# Finding the biaxial strain in the (0001) plane at which Si3Ge (P3m1) reaches a target minimum direct gap

In this exercise, we look for the biaxial strain in the (0001) plane at which Si3Ge (P3m1) has a minimum direct gap of 0.38 eV, to within 0.04 eV. The calculations use PBE in VASP. In this exercise, calculations are limited to -3, -1.5, 0, +1.5 and +3 %.

At 0 %, the first calculation gives 0.63 eV.

The result is too high, but a single run cannot tell us which way to move. A second run at +1.5 % gives 0.40 eV. This is within the tolerance, so the search ends here.